To pin down the strain along [100] under uniaxial stress at which GaIn2Sb3 (Imm2) had a density of 5.614 g/cm³, within 0.006 g/cm³, a series of PBEsol runs was made in VASP 6.6.1. Only a fixed set of settings was available for the simulations: 0, +1.2, +2.4 and +3.6 %.

The first run, at +1.2 %, gave 5.625 g/cm³.

With the current value too high, the search drew on a basic fact: stretching a crystal usually lowers its density. Following it, the next run was made at +2.4 % and gave 5.597 g/cm³. Although 5.614 g/cm³ fell between the values for +1.2 % and +2.4 %, neither was within the tolerance, and no setting lay between them. +1.2 % was the closer, giving 5.625 g/cm³. A straight-line estimate between the pair placed the target at about +1.7 %.